Locating a target minimum direct gap among crystals of space group Fm-3m that contain chlorine

Which of 10 crystals of space group Fm-3m that contain chlorine has a minimum direct gap of 5.11 eV, within 0.10 eV? The minimum direct gap is calculated with HSE06 in VASP 6.6.1 for one candidate at a time. The geometries come from an earlier relaxation with PBEsol.

For all candidates, the mean atomic mass is known beforehand. It is listed below.

| candidate | mean atomic mass (u) |
|---|---|
| Cs2InAgCl6 | 70 |
| Cs2GaAgCl6 | 66 |
| Cs2TiCl6 | 58 |
| Cs2NaScCl6 | 55 |
| Cs2PbCl6 | 76 |
| Na6Se2ClO8F | 27 |
| Rb2TiCl6 | 48 |
| RbK2BiCl6 | 59 |
| Na6CdCl8 | 36 |
| Cs2PtCl6 | 75 |

Earlier results for crystals of space group Fm-3m that contain chlorine show that those with a higher mean atomic mass mostly have a smaller minimum direct gap. This relation guides the choice among the candidates.

The first candidate is Cs2PbCl6, whose minimum direct gap comes out as 2.54 eV. The value falls short of the target, so the search moves to a lower mean atomic mass, taking Rb2TiCl6 (48 u). Its result is 3.55 eV. To raise the value, a crystal with a lower mean atomic mass is needed. Na6Se2ClO8F, with 27 u, gives 5.84 eV. A straight line through the last two results puts the target at a mean atomic mass of about 34 u. Among the crystals left, Na6CdCl8 comes nearest, with 36 u, and it gives 5.68 eV. Across four runs, the search narrowed the mean atomic mass of the wanted crystal to the interval from 36 u to 48 u, as the results and the guiding rule require. The candidate list holds no untried crystal in that interval, and the search ends without a result. The closest value obtained was that of Na6CdCl8, 5.68 eV.